This memo tracks a search over 11 crystals that contain tin. Target maximum zone-centre phonon frequency without LO shift: 799.19 cm⁻¹, within 20.00 cm⁻¹. Runs use PBE in GPAW, one crystal at a time.

From earlier calculations, the bulk modulus of every candidate is known. It is listed below.

| candidate | bulk modulus (GPa) |
|---|---|
| GeSnTeSe (R3m) | 33 |
| CdSnN2 (P-4m2) | 113 |
| SrSn2PbO6 (Fm-3m) | 147 |
| SnSiO4 (Cmmm) | 224 |
| Si2GeSnO8 (P2/m) | 234 |
| MgSnN2 (P3m1) | 115 |
| SiSn (P-3m1) | 50 |
| Ni2AgSn (Heusler) | 136 |
| Si3Ge2Sn (Imm2) | 68 |
| Si3Sn (P-4m2) | 70 |
| Si3GeSn2 (P3m1) | 60 |

In earlier results for crystals that contain tin, bulk modulus and maximum zone-centre phonon frequency without LO shift mostly rise together. A higher bulk modulus points to a higher maximum zone-centre phonon frequency without LO shift. The next candidate is picked on that basis. Start: CdSnN2, with a maximum zone-centre phonon frequency without LO shift of 538.73 cm⁻¹. Too low. We choose SrSn2PbO6, with a higher bulk modulus of 147 GPa. It gives 768.75 cm⁻¹. Too low, so we look for a higher bulk modulus. SnSiO4 has 224 GPa. It gives 803.83 cm⁻¹. This is the crystal that was looked for. The search ends after three runs.